**Searching crystals of space group Pmm2 for a chosen density**

Candidates are calculated one after another until one has a density of 2.73 g/cm³, within 0.30 g/cm³. The pool holds 12 crystals of space group Pmm2. The method is PBEsol in GPAW. For each candidate, the mean atomic mass is known in advance:

```
candidate    mean atomic mass (u)
Si5C3                        22.1
KLaTi2O6                     37.0
CoNiSi2                      43.4
In4B4Sb5As3                  83.5
CoAg3                        95.6
Li2ScTa                      59.9
Mn2FeNi4Pt                   74.4
ZrSiSnC                      62.5
MgAlB2C2                     16.2
CsAlTeS                      79.9
NbCrN2                       43.2
PtIrWMo                     166.8
```

Among crystals of space group Pmm2, a higher mean atomic mass mostly goes with a higher density. This rule comes from earlier results. It is used to pick the next candidate.

The first candidate is In4B4Sb5As3. Its density comes out as 5.98 g/cm³. The value is too high. The search moves to a lower mean atomic mass. For Li2ScTa, with 59.9 u, the result is 5.34 g/cm³. The target is lower. Hence KLaTi2O6 is tried, whose mean atomic mass is lower at 37.0 u. Its value is 5.19 g/cm³. This is above the target. The next candidate should have a lower mean atomic mass. The choice is MgAlB2C2 (16.2 u), which gives 2.54 g/cm³. This crystal meets the target of 2.73 g/cm³. The search ends here.